Sought: which of 10 crystals of space group I422 has a density of 7.1 g/cm³, within 0.2 g/cm³. The density is calculated with PBE in Quantum ESPRESSO, one candidate at a time. Listed below is the mean atomic mass of each candidate, known beforehand.

```
candidate,mean atomic mass (u)
Al4CuPt,61.09
SrCaO4,31.95
LiCr2InF8,31.48
Hf4ZnSi,134.57
LiInNi2F8,32.59
Zr4CoCu,81.23
Zr4CoAu,103.47
BaSrO4,48.16
Zr4CoAg,88.62
TiFeSb4,98.46
```

Previous results for crystals of space group I422 indicate that a higher mean atomic mass mostly comes with a higher density. Candidates were chosen with this in mind. The search starts with Zr4CoAg, for which a density of 7.4 g/cm³ is obtained. Too high. Next comes Zr4CoCu, whose mean atomic mass is lower (81.23 u). Result: 7.2 g/cm³. This crystal matches the target, so the search is stopped. Total: two runs.